## Selecting among crystals of space group P4mm a crystal with a prescribed mean nearest-neighbour distance

From 12 crystals of space group P4mm, a crystal is to be identified whose mean nearest-neighbour distance is 2.488 Å, within 0.030 Å. The mean nearest-neighbour distance is obtained one candidate at a time from PBEsol calculations in the unnamed plane-wave code.

For each candidate, the already known mean atomic mass is listed below.

| candidate | mean atomic mass (u) |
|---|---|
| NbPtIrRu | 145.32 |
| Ni2Pd2SiGe | 71.82 |
| TiTaNb2 | 103.66 |
| CuRuMo2 | 89.13 |
| TiAlNiIr | 81.44 |
| NiCu2Ag | 73.41 |
| TiAlCoRh | 59.17 |
| Nb2Si2CN | 44.67 |
| Ta2SeSN2 | 83.49 |
| TiTaRe2 | 150.31 |
| Ba2TiSnO6 | 53.72 |
| ZrTiSn2O6 | 47.25 |

Since earlier results for crystals of space group P4mm show that a higher mean atomic mass mostly accompanies a larger mean nearest-neighbour distance, this relation serves as a guide in choosing among the candidates.

The first candidate is ZrTiSn2O6, whose mean nearest-neighbour distance comes out as 1.995 Å. The result lies below the target. The next choice is therefore TiTaNb2, whose mean atomic mass of 103.66 u is higher. Its result is 2.813 Å. The last two results suggest, by a linear estimate, a mean atomic mass of about 81.25 u. TiAlNiIr is closest among those left, at 81.44 u. It yields 2.550 Å. A straight line through the last two results puts the target at a mean atomic mass of about 76.20 u. Of the crystals left, NiCu2Ag comes nearest, with 73.41 u. It gives 2.495 Å. At 2.495 Å, the result for NiCu2Ag meets the target of 2.488 Å, and the search is complete after four runs.